**Finding the pressure that gives Sc2AlInN4 (Imma) a chosen lattice parameter b**

We want to find the pressure at which Sc2AlInN4 (Imma) has a lattice parameter b of 8.71 Å, within 0.01 Å. To find it, we use calculations with PBEsol, carried out in VASP 6.6.1. Calculations are available only at the following settings: 0, 3, 6 and 9 GPa.

Our starting point is 0 GPa, which gives 8.81 Å. The value so far is too high. Since pressure usually shortens the lattice parameters, the next setting should lie on the side this indicates, so we try 6 GPa. It gives 8.74 Å. If we draw a straight line through the last two results, it meets the target near 8.6 GPa. We run at 9 GPa, the closest setting available, and obtain 8.71 Å. With this, the target of 8.71 Å is met within the tolerance, and the search is complete.